Search among crystals of four elements for a target shear modulus

To find which of 11 crystals of four elements reaches a shear modulus of 72.2 GPa within 3.0 GPa, we ran MACE-MPA-0+D3(BJ) calculations in MACE, one candidate at a time. The formation energy of each candidate was already known from earlier calculations and is listed below.

| candidate | structure | formation energy (eV/atom) |
|---|---|---|
| Mg4HfSiO8 | F-43m | -3.071 |
| Na2InAgO2 | I4mm | -0.941 |
| Sr2ZrHfO6 | P4/m | -3.555 |
| ZrHfN2O | Cm | -2.269 |
| K2PtI2Br2 | Cmmm | -1.256 |
| Li2NbSbO6 | R-3 | -2.290 |
| In6SbAs4P | Cm | -0.161 |
| Mg3Zn2CdS6 | P3m1 | -1.134 |
| Mg5CdTe5Se | Cm | -0.792 |
| Mg4ZrGeO8 | I-4 | -2.745 |
| MgZn3CdO5 | R3m | -1.712 |

The choice followed earlier results for crystals of four elements, in which a higher formation energy was mostly accompanied by a lower shear modulus.

We started with In6SbAs4P, which gave 21.7 GPa. This was too low, so a crystal with a lower formation energy came next: MgZn3CdO5, whose formation energy is -1.712 eV/atom. It gave 34.6 GPa. Since the result was too low, we chose Mg4ZrGeO8, with a lower formation energy (-2.745 eV/atom). Its result was 29.1 GPa. The result of Mg4ZrGeO8 moved away from the target despite its formation energy, so the rule of thumb did not hold here. We continued. Since the result was too low, we chose Sr2ZrHfO6, with a lower formation energy (-3.555 eV/atom). Its result was 95.3 GPa. A straight line through the last two results put the target at a formation energy of about -3.272 eV/atom. The nearest remaining candidate was Mg4HfSiO8 (-3.071 eV/atom), which gave 72.2 GPa. So this was the crystal in question, found after five runs.